**A volume per atom to order: picking from crystals with the Heusler structure**

One by one, 11 crystals with the Heusler structure can be calculated with PBEsol in Quantum ESPRESSO. The question is which of them has a volume per atom of 15.1 Å³, within 0.2 Å³.

The following table lists the known mean atomic mass of each candidate.

```
candidate  mean atomic mass (u)
Al2NiW                       74
Ti2PtMo                      97
MnAlFe2                      48
Ni2OsSi                      84
LiAg2Sn                      85
GaFe2Co                      60
FeCoPt2                     126
Al2CdPd                      68
HfNi2Sb                     104
YCdAu2                      149
Mo2SiGe                      73
```

Within crystals with the Heusler structure, earlier results link a higher mean atomic mass to a larger volume per atom in most cases. That link steers the choice. We begin with Mo2SiGe. Its volume per atom comes out as 14.2 Å³. The value is below the target, so the next choice is Ni2OsSi, with a higher mean atomic mass of 84 u, and it gives 11.7 Å³. Against the rule of thumb, Ni2OsSi takes us further from the target. The mean atomic mass is evidently not the only thing that counts, and the search continues. Since the result is too low, the search turns to HfNi2Sb, whose mean atomic mass is higher at 104 u. Its result is 15.0 Å³. That matches the target of 15.1 Å³ within the tolerance, so the search ends with this crystal.